## Strain normal to the plane of ZnSnP2 (I-42d) as a function of biaxial strain in the (001) plane

The aim is to set the biaxial strain in the (001) plane so that ZnSnP2 (I-42d) reaches a strain normal to the plane of −1.027 %, to within 0.200 %. Calculations with PBEsol+D3(BJ) in GPAW are used for this. We can only run the calculations at -2, -1, +1 and +2 %.

Run one, at +2 %, returns −2.120 %.

The result so far is too low. Physics gives a guide here: a crystal that is stretched in a plane usually gets thinner across it. Following it, we choose +1 % and obtain −1.051 %. That lies within the tolerance. The search is complete after two runs.